## Selecting from crystals that contain titanium by their shear moduli

Which of 9 crystals that contain titanium has a shear modulus of 131 GPa, within 4 GPa? To find out, the shear modulus is calculated with PET-OMAD-S in UPET 0.3.1 for one candidate at a time.

The table that follows lists the formation energy of each candidate, taken from earlier calculations.

| candidate | formation energy (eV/atom) |
|---|---|
| HfTi3Si2Ge2 (Pm) | -0.77 |
| Ti4W5 (P-3m1) | 0.01 |
| TiNb2Ru3 (P4/mmm) | -0.37 |
| Zr2Ti2NbN5 (Immm) | -1.77 |
| TiTaW2 (Pmmm) | -0.02 |
| TiTaC2 (P4/mmm) | -0.89 |
| HfTiSi4N8 (Pm) | -1.23 |
| ZrTi2N3 (Immm) | -1.92 |
| Ti2NbAl5 (Pmm2) | -0.39 |

Among crystals that contain titanium, a higher formation energy has mostly gone together with a lower shear modulus in earlier results, and the search makes use of this.

We begin with HfTiSi4N8, which gives 72 GPa.

This is too low, so a crystal with a lower formation energy comes next: ZrTi2N3, with -1.92 eV/atom. It gives 140 GPa.

A linear estimate from the two latest results places the target near a formation energy of -1.83 eV/atom. Among the remaining candidates, Zr2Ti2NbN5 (-1.77 eV/atom) is closest, and its result is 134 GPa.

With this result inside the tolerance, the search among the crystals stops here.